Question: at which biaxial strain in the (0001) plane does the minimum direct gap of WS2 (R3m) reach 1.865 eV, within 0.030 eV? I answer it with rev-vdW-DF2 calculations in Quantum ESPRESSO. I can only run the calculations at -2.4, -1.2, 0, +1.2 and +2.4 %.

At -1.2 % the first run gives 2.042 eV.

Too high, and the direction is unknown after one run. Second run at 0 %: 1.866 eV.

The result matches the target of 1.865 eV closely enough, so I end the search.